I go through 11 crystals that contain boron one by one, calculating the bulk modulus with PET-OMat-S in UPET, until one is within 9.00 GPa of 55.52 GPa. From earlier calculations I already have the formation energy of each candidate:

| candidate | structure | formation energy (eV/atom) |
|---|---|---|
| MnFe2NiB2 | Fmm2 | -0.286 |
| AlGa2BN4 | R3m | -0.675 |
| CoRuB2 | I-4m2 | -0.240 |
| CoNiB2 | Pmc2_1 | -0.304 |
| Al2In3BSb3P3 | P31m | -0.116 |
| B4PN3 | Pm | -0.599 |
| B4Sb2AsP | Pm | 0.152 |
| FeNi2OsB4 | Pm | -0.199 |
| MoB2 | P6/mmm | -0.297 |
| FeCoB | Cm | -0.287 |
| In2B3Sb3As2 | Cm | 0.227 |

In earlier results for crystals that contain boron, formation energies and bulk moduli mostly move in opposite directions, a higher formation energy with a lower bulk modulus. That guides which candidate I try.

I begin with MoB2 and get 280.58 GPa. Too high. I switch to a higher formation energy, choosing In2B3Sb3As2 at 0.227 eV/atom: 51.69 GPa. That is the one. I stop here.